Search over the biaxial strain in the (0001) plane for a target effective hole mass of La2Te2S (R-3m)

For La2Te2S (R-3m), the biaxial strain in the (0001) plane was varied to bring the effective hole mass to 0.70 mₑ, within 0.01 mₑ. Each run was a TASK calculation in VASP. All crystals had first been relaxed with HSE06+D3, and these structures were then used for the calculations. For this question, the available settings were -3, -1.5, 0, +1.5 and +3 %, and each run used one of these values.

A first run was made at 0 %. It gave 1.30 mₑ. The value was above the target. Since one run could not show the direction, a second run was made at −1.5 %, which gave 0.73 mₑ. The change went the right way but fell short of the target, so I went further, to −3 %. It gave 0.70 mₑ. This result was close enough to the target of 0.70 mₑ, and the search was stopped after three runs.